**Finding a target mean nearest-neighbour distance among crystals of space group P6_3/mmc**

Here we have 9 crystals of space group P6_3/mmc. We want one whose mean nearest-neighbour distance is 2.54 Å, give or take 0.02 Å. The runs use GFN1-xTB in tblite, one candidate at a time.

The table gives the known mean atomic mass of each candidate.

```
candidate  mean atomic mass (u)
AgCl                         72
Sn                          119
TiN                          31
SiGe2                        58
BN                           12
W3MoSe8                     107
NiSi                         43
SiSn                         73
Co2Si                        49
```

Among crystals of space group P6_3/mmc, a higher mean atomic mass mostly goes with a larger mean nearest-neighbour distance. Earlier results show this. It guides our choice.

We begin with BN and obtain 1.45 Å. The result is too low. A crystal with a higher mean atomic mass should help. We choose W3MoSe8, at 107 u, and get 2.53 Å. With this crystal the search is complete.